The search covers 8 films that contain scandium, looking for an electron affinity of 2.810 eV give or take 0.050 eV. Each candidate is calculated in turn, with rev-vdW-DF2 in CP2K. Geometries come from an earlier relaxation with PBEsol.

Values of band gap for the candidates come from earlier calculations and are given below.

| candidate | crystal structure | film | band gap (eV) |
|---|---|---|---|
| CaScTlN2(11-20) | R3m | 6.8 Å | 1.26 |
| Sc2InN3(10-10) | P-3m1 | 5.6 Å | 0.36 |
| ScCuSe2(110) | I-42d | 4.0 Å | 1.72 |
| Sc3In2N5(100) | C2/m | 14.0 Å | 0.17 |
| Sc4InN5(001) | I4/m | 4.5 Å | 1.50 |
| ScInN2(010) | Cm | 8.9 Å | 1.22 |
| MgScSe2I(100) | I-4m2 | 8.5 Å | 0.75 |
| ScAlN2(001) | I4_1/amd | 4.2 Å | 1.05 |

For films that contain scandium, earlier results link a larger band gap with a smaller electron affinity in most cases. That trend steers the choice of candidate.

CaScTlN2(11-20) is calculated first and gives 2.686 eV. That is too low, so next comes a crystal with a smaller band gap: ScAlN2(001), at 1.05 eV. It gives 2.803 eV. Having found the crystal that meets the target, the search stops after two runs.